Finding which of the crystals of two elements reach a wanted elastic constant C11

The question is which of 10 crystals of two elements has an elastic constant C11 within 20.00 GPa of 129.58 GPa. Calculations with r2SCAN in VASP 6.6.1 are made for one candidate after another.

For each candidate, the volume per atom is available from earlier calculations. The table that follows gives these values.

| candidate | volume per atom (Å³) |
|---|---|
| FeCo3 (Cu3Au type) | 11.1 |
| YNi3 (Cu3Au type) | 14.0 |
| NiHg3 (Cu3Au type) | 18.8 |
| Ba3P (P6_3/mcm) | 58.8 |
| SnS2 (I-42d) | 28.9 |
| Co3Ni (Cu3Au type) | 10.7 |
| SiC (zinc blende) | 10.3 |
| Be2Ge (antifluorite) | 12.8 |
| YCu (CsCl type) | 20.9 |
| NiIr (P4/mmm) | 12.5 |

Within crystals of two elements, earlier results show a trend. Those whose volume per atom is larger mostly have an elastic constant C11 that is lower. This trend guides which candidate is taken next. FeCo3 is calculated first. The result is 232.58 GPa. The result is above the target. The next candidate, YCu, has a larger volume per atom of 20.9 Å³ and gives 121.18 GPa. This crystal is therefore the one that was sought.